At which share of P replaced by Sb does the density of AsP (R3m) come to 4.9 g/cm³? We accept results within 0.1 g/cm³. The calculations use PBEsol in GPAW 26.7.0. Only the following settings are possible for the runs: 0, 25, 50, 75 and 100 %.

We start at 50 %. The result is 5.6 g/cm³.

The result is too high. One run is not enough to show the direction. So we also run at 0 %, which gives 4.8 g/cm³.

This is within the tolerance, and the search is finished.

An interpolation between the runs puts the exact value of 4.9 g/cm³ at about 6.3 %.